### Selecting a candidate by minimum direct gap from crystals that contain oxygen

Using GPAW with LDA, 14 crystals that contain oxygen are screened one at a time for a minimum direct gap of 1.085 eV, within 0.200 eV. The crystal structures had been relaxed with PBEsol before these calculations.

The mean atomic mass of every candidate is already known and is listed below.

```
candidate	mean atomic mass (u)
Ba2TaAlO6 (P4/mmm)	57.86
KLaTiO4 (P4/nmm)	41.41
BaGeO3 (P6_3/mmc)	51.59
RbTlO2 (R-3m)	80.46
KAlSiO4 (P31c)	22.59
ZrHfO4 (P2_1/m)	55.62
Al2O3 (R-3)	20.39
LiAlO2 (Pna2_1)	16.48
LaP3O9 (C222_1)	28.91
Si3SnO8 (C2)	27.58
CaCdC2O6 (R-3)	27.25
Ta3VO10 (Pm)	53.84
Li2CO3 (C2/m)	12.31
ZrTi2Pb3O9 (Cm)	63.50
```

Earlier results for crystals that contain oxygen show that those with a higher mean atomic mass mostly have a smaller minimum direct gap. This guides the choice of candidates. First up is Al2O3, at 5.804 eV. That is too high, so a crystal with a higher mean atomic mass is next: ZrTi2Pb3O9, with a mean atomic mass of 63.50 u. It gives 2.468 eV. Next, RbTlO2, picked for its higher mean atomic mass of 80.46 u because the last value was too high. It returns 1.043 eV. That matches the target of 1.085 eV, and the search ends after three runs.